Which biaxial strain in its plane sets the maximum zone-centre phonon frequency without LO shift of TaInPCl (single layer) to a given value

The aim is the biaxial strain in its plane at which TaInPCl (single layer) has a maximum zone-centre phonon frequency without LO shift of 442 cm⁻¹ (tolerance 1 cm⁻¹). Runs were done with PBE in VASP. Only -1.5, 0, +1.5 and +3 % can be run, and nothing in between.

The initial calculation at 0 % gives 437 cm⁻¹. That is too low, and one run does not show which direction helps, so I ran -1.5 % as well: 442 cm⁻¹. This is on target: 442 cm⁻¹ at -1.5 %. Total: two runs.